Using PET-OMat-S as run in UPET, calculations are performed for Mg2NF (I4_1/amd) at several values of the biaxial strain in the (110) plane until its isotopically pure lattice thermal conductivity at 300 K lies within 0.10 W/(m K) of 13.01 W/(m K). It should be kept in mind that the runs are restricted to the settings -2, -1, 0, +1 and +2 %.

At -2 %, the first run gives a value of 13.75 W/(m K).

With the first run at an extreme setting and its value too high, all remaining choices lay on one side. Of these, -1 % was taken next. Its result was 13.40 W/(m K).

Drawing a straight line through the last two runs places the target near +0.1 %. The closest setting that can be used is 0 %, and there the result is 12.95 W/(m K).

The value now agrees with the target of 13.01 W/(m K) within the tolerance, and the search is complete after three runs.